Calculations with r2SCAN in GPAW determine which biaxial strain in the (001) plane brings the band gap of Al6As5P (Pm) to 1.183 eV, within 0.030 eV. For this search, runs are limited to -4.5, -3, -1.5 and 0 %.

The search starts at 0 %, which gives 1.713 eV. The first run used the outermost setting and gave a value that is too high. Only settings on one side remain, so the next run uses -3 %. It gives 1.420 eV. The last two runs define a straight line that meets the target at about -5.4 %. At -4.5 %, the nearest setting available, the result is 1.203 eV. This is within the tolerance of the target, and the search stops after three runs.

Below, the complete sequence of runs is given as a table, from first to last.

```json
[
  {"strain (%)": 0, "band gap (eV)": 1.713},
  {"strain (%)": -3, "band gap (eV)": 1.420},
  {"strain (%)": -4.5, "band gap (eV)": 1.203}
]
```